Films with (100) faces: looking for a chosen band gap

We look for a crystal with a band gap of 2.63 eV, give or take 0.10 eV, among 11 films with (100) faces. The band gap is computed for one candidate after another, with PBE in the unnamed code. For each candidate, the mean nearest-neighbour distance from earlier calculations is as follows.

\begin{tabular}{lrrr}
\hline
candidate & crystal structure & film & mean nearest-neighbour distance (Å) \\
\hline
Hf4CdPd(100) & C2/m & 5.9 Å & 2.904 \\
LaCu2Si2(100) & I4/mmm & 6.2 Å & 2.543 \\
ScNbB2(100) & Pmn2\_1 & 9.5 Å & 2.072 \\
Y2ScInN4(100) & I4/mmm & 7.2 Å & 2.275 \\
La4Se3N2(100) & Pnnm & 7.2 Å & 2.566 \\
Ca4P2O(100) & I4/mmm & 11.3 Å & 2.518 \\
Ta2O5(100) & Cmmm & 7.7 Å & 1.904 \\
TaMn(100) & Cmmm & 6.4 Å & 2.556 \\
GePb2(100) & I-4m2 & 7.0 Å & 2.815 \\
SrTiO3(100) & I4/mcm & 8.3 Å & 2.010 \\
Nb2S5(100) & C2 & 7.8 Å & 2.281 \\
\hline
\end{tabular}

In earlier results for films with (100) faces, the ones whose mean nearest-neighbour distance is larger mostly have a band gap that is smaller, so the mean nearest-neighbour distance is a useful guide here.

The search begins with Nb2S5(100). Its band gap is 1.03 eV. Below the target. Ta2O5(100) has a smaller mean nearest-neighbour distance, 1.904 Å, and gives 2.61 eV. That fits the target of 2.63 eV, so this crystal is the answer.